We want to find the biaxial strain in the (11-20) plane at which YAl5N6 (P3m1) has a minimum direct gap of 2.647 eV, give or take 0.004 eV. To get there we run PBE calculations in Quantum ESPRESSO. The list of possible settings is short: 0, +1.5, +3 and +4.5 %. Nothing outside that list can be run.

Starting at +4.5 %, we get 2.393 eV.
Since the first run sat at one end of the range and its value was already too low, there is only one direction left to go. So we move to +1.5 %, which gives 2.648 eV.
This result is close enough to the target of 2.647 eV, which ends the search.